Question: which of these 11 crystals that contain hafnium reaches a transverse speed of sound of 1.99 km/s, within 0.10 km/s? I answer it by calculating candidates one by one with PBEsol in VASP 6.6.1. I use the known mean atomic mass of the candidates, given in the following table.

```
candidate  structure  mean atomic mass (u)
CsRbHfI6       F-43m                 128.7
HfSnO4          Cmmm                  60.2
Y2HfB6          R-3m                  46.8
HfSi2SnO8       Immm                  40.1
HfSnO4       P-42_1m                  60.2
HfTiO4        I4_1md                  48.4
HfIr          P4/mmm                 185.4
MgHfAs2        I-42d                  88.2
ZrHfCN          P3m1                  73.9
Hf2Si         I4/mcm                 128.4
YZrHf2          Pmm2                 134.3
```

I choose using a trend from earlier results for crystals that contain hafnium: where the mean atomic mass is higher, the transverse speed of sound is mostly lower. I begin with Y2HfB6 and get a transverse speed of sound of 5.22 km/s. To bring the value down I need a higher mean atomic mass, so I calculate HfIr (185.4 u) and find 1.93 km/s. This is the crystal I was looking for, found after two runs.